Cadmium-doped crystals screened by change in volume per atom

Target: a change in volume per atom of 0.81 % ± 0.10 %. Candidates: 14 cadmium-doped crystals. Method: SevenNet-0, SevenNet, one candidate per run.

The candidates and their distance to the site's neighbours, as obtained in earlier calculations, are set out below.

```
candidate  crystal structure                      defect  mean distance to neighbours (Å)
Al2GaInO6                 R3  Cd-doped, cell of 40 atoms                           2.2615
InCuTeS                  R3m  Cd-doped, cell of 28 atoms                           2.7900
InN                 wurtzite  Cd-doped, cell of 36 atoms                           2.2706
InAs             zinc blende  Cd-doped, cell of 32 atoms                           2.6728
ZnS                      R3m  Cd-doped, cell of 30 atoms                           2.5287
Al4CuRu                 R-3m  Cd-doped, cell of 24 atoms                           2.6466
Ga3InAs4               P-43m  Cd-doped, cell of 32 atoms                           2.6480
Zr2InN              P6_3/mmc  Cd-doped, cell of 32 atoms                           3.2358
Al2CuAu               P2_1/m  Cd-doped, cell of 32 atoms                           2.8923
SrAl2GaAs               P3m1  Cd-doped, cell of 30 atoms                           2.7034
TiZnO3                   R3c  Cd-doped, cell of 40 atoms                           2.3106
AlN              zinc blende  Cd-doped, cell of 54 atoms                           2.1518
MnGaCo2              Heusler  Cd-doped, cell of 32 atoms                           2.5876
Al10WMo                 P312  Cd-doped, cell of 36 atoms                           2.8746
```

Earlier results for cadmium-doped crystals show that those with a larger distance to the site's neighbours mostly have a smaller change in volume per atom. This guides the choice of candidates.

Candidate 1: Cd-doped MnGaCo2. Result: 1.94 %.

This is too high, so a crystal with a larger distance to the site's neighbours is taken next: Cd-doped Al10WMo, with 2.8746 Å. It gives 1.22 %.

The result exceeds the target. The next candidate therefore has a larger distance to the site's neighbours: Cd-doped Al2CuAu (2.8923 Å), which gives 0.88 %.

The search stops at Cd-doped Al2CuAu, whose result of 0.88 % meets the target. Total: three runs.